Screening of crystals of four elements for a wanted bulk modulus

Calculations with Stillinger-Weber in LAMMPS 22 Jul 2025 are made for one candidate at a time, to find which of 9 crystals of four elements has a bulk modulus of 54 GPa within 1 GPa. The volume per atom of each candidate is known from earlier calculations and is listed below.

```
candidate          volume per atom (Å³)
Zn2HgSeS2 (P3m1)                  22.65
Zn4CdTeSe4 (R3m)                  24.77
Hg4TeSe2S (P-42m)                 28.65
CdHg2Se2S (Imm2)                  26.97
ZnCd2HgTe4 (P3m1)                 32.36
Cd2Hg2TeSe3 (Pm)                  29.26
Cd4HgSe4S (R3m)                   27.18
Cd5Te3SeS (Pm)                    30.71
Cd5TeSe3S (Pm)                    28.26
```

It is known from earlier results for crystals of four elements that the bulk modulus is mostly lower when the volume per atom is larger. The search is directed accordingly.

The search starts with CdHg2Se2S, giving 56 GPa. Too high a value is obtained, so the search moves to a larger volume per atom. For Cd4HgSe4S, with 27.18 Å³, the result is 55 GPa. This crystal is therefore the one sought, and the search is ended.